Matching a set longitudinal speed of sound: survey of crystals of four elements

Which of 10 crystals of four elements has a longitudinal speed of sound of 4.92 km/s, within 0.20 km/s? Candidates are calculated one by one, using PBEsol in VASP 6.6.1. Known values of mean atomic mass for the candidates are as follows.

| candidate | mean atomic mass (u) |
|---|---|
| AlBAsN (P3m1) | 31.7 |
| Al3GaSb3P (Pm) | 68.4 |
| YTaSi2O8 (I-4) | 37.8 |
| LaYAl2O6 (P4/mmm) | 37.8 |
| ZnGaInTe4 (I-4) | 108.6 |
| Sr2TiSnO6 (Fm-3m) | 43.8 |
| Mg6Te4SeS (C2/m) | 63.9 |
| SrTiAl2O6 (P4/mmm) | 28.5 |
| SnPb2Se2S (Immm) | 120.5 |
| Ga5Sb2As2P (R3m) | 77.3 |

Among crystals of four elements, a higher mean atomic mass has generally gone with a lower longitudinal speed of sound in earlier results, and the search is steered accordingly.

Starting with ZnGaInTe4, the longitudinal speed of sound comes out at 3.15 km/s.

The value falls short of the target. We therefore moved to Ga5Sb2As2P, whose mean atomic mass is lower at 77.3 u, and obtained 4.58 km/s.

From the last two results, a linear estimate puts the target at a mean atomic mass of roughly 69.9 u. Among those left, Al3GaSb3P is nearest with 68.4 u. It yielded 4.88 km/s.

This crystal meets the requirement, and no further candidates need checking.